At which pressure does the density of CdSiSbN (P3m1) reach 5.356 g/cm³, within 0.006 g/cm³? This is answered with PBE calculations in VASP 6.6.1. Possible runs are restricted to the settings 0, 0.5, 1 and 1.5 GPa.

We start at 0 GPa and obtain 5.271 g/cm³.

Current value: too low. Because pressure raises the density, the search moves toward 0.5 GPa. Result: 5.312 g/cm³.

The linear estimate from the last two runs is about 1.04 GPa. The nearest setting that can be used is 1 GPa. It gives 5.353 g/cm³.

The result falls within the tolerance. No further runs are needed.